At what share of As replaced by Sb does AlInAsP (R3m) have a volume per atom of 24.803 Å³, within 0.200 Å³? Calculations with PBE in the unnamed code answer this. Runs exist for 0, 25, 50, 75 and 100 % only.

Starting at 50 % yields 26.512 Å³.

This is too high. A single run does not show which way to go, so a second run is made at 75 %. It gives 27.336 Å³.

With the previous step in the wrong direction, the run at 25 % follows and returns 25.705 Å³.

The direction was right but the step too small. At 0 %, further on, the result is 24.912 Å³.

The search is complete after four runs, since the result lies within the tolerance.